**Target ionisation energy in films that contain aluminium**

The question is which of 8 films that contain aluminium has an ionisation energy of 5.90 eV, within 0.06 eV. The ionisation energy is calculated with HSE06@PBE in GPAW 26.7.0, one candidate after the other. Structure relaxation was done with PBEsol prior to the calculations listed here. Earlier calculations give the band gap of every candidate. The values are listed below.

| candidate | crystal structure | film | band gap (eV) |
|---|---|---|---|
| GaAlN2(11-20) | P3m1 | 7.9 Å | 3.413 |
| Al2InP3(11-20) | P3m1 | 5.9 Å | 1.272 |
| AlSb(11-20) | wurtzite | 13.1 Å | 1.575 |
| AlGaInP3(010) | Cm | 3.9 Å | 2.717 |
| Al2O3(11-20) | R-3c | 7.2 Å | 4.995 |
| AlInO3(10-10) | P6_3/mmc | 5.6 Å | 3.181 |
| AlAgO2(11-20) | R-3m | 8.6 Å | 2.795 |
| Al2GaInP4(010) | Cm | 3.9 Å | 2.745 |

The search relies on a rule for films that contain aluminium. From earlier results, those with a larger band gap mostly show a higher ionisation energy.

1. The first candidate is Al2O3(11-20). Its ionisation energy comes out as 8.28 eV.
2. This is too high. So a crystal with a smaller band gap is next: AlSb(11-20), with 1.575 eV. It gives 5.19 eV.
3. A linear estimate from the last two results gives a band gap of about 2.361 eV. The closest remaining candidate is AlGaInP3(010), at 2.717 eV. The result is 6.13 eV.

After three runs, the search stopped without a hit. The expected range for the band gap is 1.575 eV to 2.717 eV. This follows from the results and the rule used to pick candidates. No untried candidate is inside this range. The best result was 6.13 eV, for AlGaInP3(010).